Here the task is to find which strain along [1-100] under uniaxial stress gives GeTe (R3m) a mean nearest-neighbour distance of 2.794 Å, within 0.002 Å, and r2SCAN calculations in GPAW do the work. We're limited here, because the only settings available for a run are -3, -2, -1 and 0 %.

Beginning at 0 %, the result is 2.810 Å.
The value so far is too high, and since stretching a crystal usually moves its atoms apart, the next setting to try is -1 %, which gives 2.793 Å.
That is within the tolerance of the target, so the search stops here.